Calculations with PBEsol in the unnamed plane-wave code were made, one candidate at a time, to find which of 16 crystals of space group C2/c reached a longitudinal speed of sound of 4.19 km/s, within 0.10 km/s. The table below lists the volume per atom of the candidates, as obtained in earlier calculations.

\begin{tabular}{lr}
\hline
candidate & volume per atom (Å³) \\
\hline
NaLiNb2O6 & 13.1 \\
Sr3Si2Sb4 & 31.6 \\
Mn5B2 & 9.1 \\
LaNbO4 & 13.6 \\
LuBiO4 & 12.6 \\
LaNbSe4 & 25.7 \\
TiO2 & 16.4 \\
FeTeO4F & 14.2 \\
Ca2In2O5 & 13.6 \\
YNbO4 & 12.1 \\
Fe5B2 & 9.2 \\
Ga2GeO5 & 11.1 \\
YBiO4 & 13.0 \\
Sc2GeO5 & 12.6 \\
AlInSe2 & 25.1 \\
Sn3TeSe2 & 27.8 \\
\hline
\end{tabular}

Earlier results for crystals of space group C2/c showed that those with a larger volume per atom mostly had a lower longitudinal speed of sound, and this guided the choice of candidates.

1. The search began with YBiO4, which gave 5.29 km/s.
2. To bring the value down, the search moved to a larger volume per atom: TiO2, with 16.4 Å³, gave 3.85 km/s.
3. The last two results, joined by a straight line, pointed to a volume per atom of about 15.6 Å³. The nearest remaining candidate, FeTeO4F with 14.2 Å³, gave 4.18 km/s.

The search therefore ended with this crystal, which came within the tolerance of the target.